Here I look among 12 crystals of space group P6_3mc for one with a mean nearest-neighbour distance of 2.62 Å within 0.03 Å, calculating each candidate in turn with PBE in VASP.

For every candidate the mean atomic mass is known beforehand:

| candidate | mean atomic mass (u) |
|---|---|
| LaAuGe | 136.17 |
| YAuGe | 119.50 |
| WN | 98.92 |
| WSiC2 | 58.99 |
| MgCd2Se3 | 81.01 |
| VSbC2 | 49.18 |
| WMo3N4 | 65.96 |
| ScAuGe | 104.85 |
| TaGeC2 | 69.40 |
| ZnSe | 72.18 |
| AlGa2N3 | 34.74 |
| CdHOF | 37.10 |

I choose using a trend from earlier results for crystals of space group P6_3mc: where the mean atomic mass is higher, the mean nearest-neighbour distance is mostly larger as well.

1. I begin with LaAuGe and get a mean nearest-neighbour distance of 2.82 Å.
2. The value is too high, so the next candidate is YAuGe, with a lower mean atomic mass of 119.50 u. It yields 2.76 Å.
3. A linear estimate from the last two results gives a mean atomic mass of about 80.60 u. The closest remaining candidate is MgCd2Se3 (81.01 u), which yields 2.64 Å.

That matches the target of 2.62 Å within the tolerance, so I stop here.